Calculations with SCAN in GPAW were run on one candidate at a time to find which of 12 crystals of three elements had a band gap of 1.3 eV, within 0.2 eV. Before these calculations, the structures had been relaxed with PBE. The table below gives the known mean atomic mass of each candidate.

| candidate | structure | mean atomic mass (u) |
|---|---|---|
| Li2GeS3 | Cc | 30 |
| MgCdSe2 | R3m | 74 |
| V6GaPb | Pm-3 | 73 |
| TaNb5C5 | Cm | 64 |
| Ti2GeO6 | C2 | 29 |
| LuTaO4 | Cmmm | 70 |
| V2SeS | P-6m2 | 53 |
| LaTaO4 | Cmmm | 64 |
| AuSbTe2 | R3m | 143 |
| MgGeN2 | P3m1 | 31 |
| NaLi7O4 | P-43m | 11 |
| Ta6GaPb | Pm-3 | 170 |

Earlier results for crystals of three elements showed that those with a higher mean atomic mass mostly had a smaller band gap. This guided the choice of candidates.

The search began with Ta6GaPb, whose band gap came out as 0.0 eV.

Since the last result fell short of the target, AuSbTe2 was tried next, as its mean atomic mass of 143 u was lower. It gave 0.0 eV.

The result was below the target, so the next candidate had a lower mean atomic mass. This was MgCdSe2 (74 u), which gave 1.7 eV.

The search ended without a match. Based on the results so far and the rule that guided the search, the wanted crystal was expected to have a mean atomic mass between 74 u and 143 u, but none of the untried candidates fell in that range. The closest result was that of MgCdSe2, at 1.7 eV.